# Determination of the biaxial strain in the (001) plane required for a target maximum atomic spin moment in MnIr (P4/mmm)

The maximum atomic spin moment of MnIr (P4/mmm) was calculated with VASP 6.6.1 at the PBEsol level for several values of the biaxial strain in the (001) plane, until a value of 2.18 μB was reached within 0.01 μB. Runs can be performed only at the settings 0, +0.5, +1 and +1.5 %, and no intermediate values are accessible.

At 0 %, a value of 2.01 μB was obtained.

The first run was performed at an end of the range of settings and fell short of the target. The remaining candidates therefore lay on one side only, and the calculation was repeated with +0.5 %, giving 2.07 μB.

Linear estimation from the last two runs gives approximately +1.42 %. The calculation was therefore performed at +1.5 %, the nearest setting available, and gave 2.19 μB.

The target is thus reached at +1.5 %, with 2.19 μB, after three runs in total.